We look for the isotropic strain that brings the shortest interatomic distance of ZnSe (zinc blende) to 2.450 Å, with a tolerance of 0.005 Å. Each run uses PBEsol in the unnamed code. You can run the calculation only at -3, -2.5, -2, -1, 0, +0.5, +1, +1.5, +2 and +3 %.

A first calculation at 0 % gives 2.439 Å. The current value is too low. From physics we know that stretching the lattice lengthens the bonds, so +2 % is the sensible next choice. It yields 2.488 Å. A linear estimate from the last two runs points to about +0.45 %. You take the closest setting, +0.5 %, and get 2.452 Å. With this result the search is complete.

The table below lists every run described above, in the order in which they were made.

| strain (%) | shortest distance (Å) |
|---|---|
| 0 | 2.439 |
| 2 | 2.488 |
| 0.5 | 2.452 |